The uniaxial stress of HfPtS4 (P2/m) and the strain along [100] under uniaxial stress that delivers it

The question is simple: for which strain along [100] under uniaxial stress does the uniaxial stress of HfPtS4 (P2/m) come to -0.48 GPa, within a margin of 0.10 GPa? Calculations with MACE-MPA-0+D3(BJ) in MACE 0.3.16 supply the answer. Any answer has to come from a short list, since runs are available at -2, -1, +1 and +2 % and nowhere in between.

The first run, at -2 %, gives -0.93 GPa. At this point the value is too low. It is well established that more stretching needs more tensile stress, so -1 % is the sensible next step. It gives -0.49 GPa. That is within the tolerance, so the search stops here.